At what biaxial strain in the (0001) plane does the volume per atom of CaMg2Sb2 (P-3m1) reach 27.94 Å³, to within 0.04 Å³? We answer this with calculations using PBEsol in VASP. We are restricted to the settings -0.5, 0, +0.5 and +1 %, and no other runs can be performed.

A first calculation at 0 % yields 27.86 Å³. At this stage the value is too low. It is known that stretching a crystal usually gives it more volume, and so the setting +1 % should bring the value closer to the target. The run gives 28.23 Å³. The results at 0 % and +1 % bracket the target, so we choose +0.5 % between them. This gives 28.05 Å³. No available setting meets the tolerance. The target of 27.94 Å³ lies between the results for the neighbouring settings 0 % and +0.5 %, but both miss it by too much. Of the two, 0 % comes closest, giving 27.86 Å³, and a straight-line interpolation between them places the target at about +0.21 %.